## Determination of the pressure that gives Cu2NF (P-4m2) a specified Fermi velocity

The search concerns Cu2NF (P-4m2) and asks which pressure brings its Fermi velocity to 3.74 ×10⁵ m/s, within 0.01 ×10⁵ m/s. The answer is obtained from r2SCAN calculations in VASP. Calculations are available only at 0, 5, 10 and 15 GPa.

At 0 GPa, the starting point, the calculation gives 3.60 ×10⁵ m/s. A value that is too low at the very edge of the range leaves only one direction open. Accordingly, 5 GPa is tried next, with a result of 3.68 ×10⁵ m/s.

On a linear estimate from the last two points, the target would be met at about 8.8 GPa. A run at 10 GPa, the nearest setting available, gives 3.74 ×10⁵ m/s. This is within the tolerance of the target, and the search ends here.